Which pressure gives MgCN2 (R-3m) a mean nearest-neighbour distance of 1.4431 Å, within 0.0020 Å, is determined here by calculations with PBEsol in VASP. Runs could be performed at 0, 4, 8, 12 and 16 GPa and at no other settings.

The search begins at 0 GPa, which gives 1.4711 Å. The value so far was too high. Since pressure usually brings the atoms closer together, the next run moved to 4 GPa, which gave 1.4608 Å.

Drawing a straight line through the last two results puts the target near 10.9 GPa, so the next run is at 12 GPa, the closest setting available. It gives 1.4442 Å. The result falls within the tolerance, which concluded the search.

For reference, the following table gathers every run described above in the sequence in which it was made.

| pressure (GPa) | mean nearest-neighbour distance (Å) |
|---|---|
| 0 | 1.4711 |
| 4 | 1.4608 |
| 12 | 1.4442 |